**Search among crystals with the Heusler structure for a crystal with a given maximum zone-centre phonon frequency without LO shift**

This search looked for a crystal among 11 crystals with the Heusler structure whose maximum zone-centre phonon frequency without LO shift was 459.52 cm⁻¹ to within 10.00 cm⁻¹. Each candidate was calculated separately with optB88-vdW in VASP.

The candidates and their known mean atomic mass were as follows.

| candidate | mean atomic mass (u) |
|---|---|
| Ba2AuAs | 136.6 |
| AlRu2Mo | 81.3 |
| Mg2AuAs | 80.1 |
| Li2TiAl | 22.2 |
| Al2CoNi | 42.9 |
| TiNbAl2 | 48.7 |
| TiNbMo2 | 83.2 |
| TaW2Mo | 161.1 |
| LiRh2As | 71.9 |
| Sr2AuAs | 111.8 |
| Ca2AuAs | 88.0 |

For crystals with the Heusler structure, earlier results indicated that maximum zone-centre phonon frequency without LO shift mostly fell as mean atomic mass rose, with a higher mean atomic mass giving a lower maximum zone-centre phonon frequency without LO shift. Candidates were chosen accordingly.

Sr2AuAs was calculated first and gave 125.74 cm⁻¹. Being too low, the value called for a crystal with a lower mean atomic mass. Li2TiAl, at 22.2 u, was chosen and gave 456.58 cm⁻¹. The target was met by Li2TiAl, at 456.58 cm⁻¹, after two runs in total.